# Dependence of the volume per atom of AlSb (zinc blende) on strain along [111] under uniaxial stress

The aim is to find the strain along [111] under uniaxial stress for which AlSb (zinc blende) has a volume per atom of 30.24 Å³, to within 0.02 Å³. Calculations with optB88-vdW, carried out in VASP 6.6.1, serve this purpose. Only the settings 0, +0.75, +1.5 and +2.25 % are accessible to calculation.

The starting point is 0 %, which gives 30.10 Å³. It is known that stretching a crystal usually gives it more volume. As the value at this stage is too low, the search proceeds to +1.5 %, which gives 30.37 Å³.

Drawing a straight line through the two most recent runs gives an estimate of about +0.78 %. Of the available settings, +0.75 % lies nearest, and the run there gives 30.24 Å³. With this result the target of 30.24 Å³ is met within the tolerance, and the search is complete.